Which of 11 crystals that contain carbon reaches a density of 10.130 g/cm³, within 0.300 g/cm³? We answer by computing candidates in turn with PET-OMat-S in UPET.

For guidance, the known mean atomic mass of each candidate appears below.

| candidate | mean atomic mass (u) |
|---|---|
| NbV3C4 (Cmmm) | 37 |
| Si7GeSnC3 (Cm) | 35 |
| TaCrAlC (P6_3mc) | 68 |
| HfNbC2 (P4/mmm) | 74 |
| YHfC4 (Pmmm) | 53 |
| Zr2Hf3C5 (R-3m) | 78 |
| ZrAlC2 (R-3m) | 36 |
| Cr4AlGaC2 (P-6m2) | 41 |
| CO2 (P3_221) | 15 |
| Hf3CN2 (P-3m1) | 96 |
| SiC3 (Fmm2) | 16 |

The choice of candidates follows a trend in earlier results for crystals that contain carbon. There, a higher mean atomic mass mostly comes with a higher density. NbV3C4 is calculated first. The result is 6.314 g/cm³. The result is too low. We therefore pick a crystal with a higher mean atomic mass: TaCrAlC, at 68 u. It gives 8.659 g/cm³. The result undershoots. A higher mean atomic mass should help, so we take Zr2Hf3C5 (78 u). It returns 10.144 g/cm³. The search is complete after three runs, as this crystal meets the target within the tolerance.